We want the strain along [110] under uniaxial stress at which ScHf4N5 (I4/m) has a volume per atom of 11.203 Å³, with a tolerance of 0.010 Å³. Each run is a PBEsol calculation in CP2K. Runs can be done at -3, -2, -1 and 0 %, and at no other setting.

Starting at 0 %, the calculation gives 11.265 Å³. The next run uses -2 % and gives 11.137 Å³. This choice follows from two facts: the value so far is too high, and stretching a crystal usually gives it more volume.

A straight line through the last two runs reaches the target at about -1.0 %. The nearest available setting is -1 %, and it gives 11.201 Å³. No further runs are needed, because this value is within the tolerance. In total, the search took three runs.